### Search for the biaxial strain in the (001) plane at which TiCoSb (half-Heusler) reaches a target isotopically pure lattice thermal conductivity at 300 K

The biaxial strain in the (001) plane at which the isotopically pure lattice thermal conductivity at 300 K of TiCoSb (half-Heusler) equals 19.83 W/(m K) within 0.20 W/(m K) is sought. Calculations are carried out with PET-OMAD-S in UPET. Runs are restricted to the settings -1.2, 0, +1.2 and +2.4 %.

The search is started at 0 %, where 18.77 W/(m K) is found. With the value too low and the direction unknown, the next run is placed at +1.2 %, where 17.37 W/(m K) is found.

The last two runs are joined by a straight line, which meets the target at roughly −0.9 %. A run at −1.2 %, the nearest available setting, yields 19.83 W/(m K). The target is thereby met within the tolerance, so no further runs are made.

The runs are summarized in the following table in chronological order.

\begin{tabular}{lr}
\hline
strain (\%) & lattice thermal conductivity at 300 K, single isotopes (W/(m K)) \\
\hline
0 & 18.77 \\
1.2 & 17.37 \\
-1.2 & 19.83 \\
\hline
\end{tabular}